Selection by band gap among crystals of 5 elements

This entry records a search among 8 crystals of 5 elements for one with a band gap of 0.62 eV, to within 0.05 eV. Candidates are calculated one after another using revPBE in VASP. The structures used here are those obtained from a relaxation with PBE. The mean atomic mass is already known for every candidate and is listed below.

| candidate | structure | mean atomic mass (u) |
|---|---|---|
| Cs2Sn2IBrCl4 | P4/mmm | 85 |
| Ba2NaLaTi4O12 | P4/mmm | 41 |
| NaCa2LaTi4O12 | P-42m | 31 |
| Zn6Be4Te6Se3S | Pm | 73 |
| CsRbP2H4O8 | Pm | 26 |
| NaLaTi4Pb2O12 | P-42m | 48 |
| Zn6Be4Te6SeS3 | Pm | 68 |
| Zn3Be2Te3SeS | Pm | 71 |

For crystals of 5 elements, previous results indicate that the band gap is mostly smaller when the mean atomic mass is higher. This is used to order the candidates.

1. The search began with Zn6Be4Te6Se3S. Its band gap came out as 0.85 eV.
2. As the value is too high, the search moved to a higher mean atomic mass, choosing Cs2Sn2IBrCl4 (85 u). The calculation gave 0.64 eV.

The result matches the target of 0.62 eV, so this is the crystal that was looked for. The search took two runs.